## Finding a wanted minimum direct gap among crystals that contain sulfur

Calculations with G0W0@r2SCAN in VASP 6.6.1 are run on 9 crystals that contain sulfur, one after the other, until one has a minimum direct gap of 3.85 eV within 0.10 eV. Structures were taken from an earlier relaxation with r2SCAN. For each candidate, the mean atomic mass is known in advance. The values are:

```
candidate	structure	mean atomic mass (u)
Ag4SiGeS6	P1	60.4
MgZn3S4	P3m1	43.6
MgS	P4_2/mnm	28.2
AlGaAg2S4	I-42m	55.1
Sr2Sb2S3O2	C2/m	60.8
Cd2Pb2TeS3	R3m	107.9
LiYS2	I-42d	40.0
CaWS4	I4_1/a	58.7
IrSbS	P2_13	115.3
```

The choice is guided by earlier results for crystals that contain sulfur. In these, the minimum direct gap is mostly smaller where the mean atomic mass is higher.

First candidate: LiYS2. Result: 4.96 eV.

Too high. Next is Sr2Sb2S3O2, whose mean atomic mass is higher at 60.8 u. The result is 2.06 eV.

From a straight line through the last two points, the target lies near a mean atomic mass of 48.0 u. We take MgZn3S4, at 43.6 u, and get 3.82 eV.

This is the crystal sought. The search ends after three runs.